Using r2SCAN+D3(BJ) in VASP 6.6.1, we will calculate the effective hole mass of 9 crystals of two elements one by one until we find one at 0.300 mₑ, allowing a deviation of 0.040 mₑ.

Before we start, let's look at the band gap of each candidate, as found in earlier calculations.

\begin{tabular}{lr}
\hline
candidate & band gap (eV) \\
\hline
Sb2S3 (Pnma) & 1.47 \\
GaAs (zinc blende) & 1.05 \\
AlSe (P6\_3/mmc) & 1.45 \\
ZnSe (zinc blende) & 1.94 \\
AlAs (zinc blende) & 1.78 \\
ScCl3 (R-3) & 4.12 \\
BAs (zinc blende) & 1.36 \\
MgCl2 (R-3m) & 6.48 \\
SrSe (rock salt) & 2.61 \\
\hline
\end{tabular}

What do earlier results for crystals of two elements tell us? Mostly, a larger band gap goes together with a larger effective hole mass, and we will let this guide the choice. First on the list is GaAs, which gives an effective hole mass of 0.124 mₑ. That falls short, so the next candidate is AlAs, with a larger band gap of 1.78 eV. Its result is 0.271 mₑ. This crystal matches the target, which ends the search after two runs.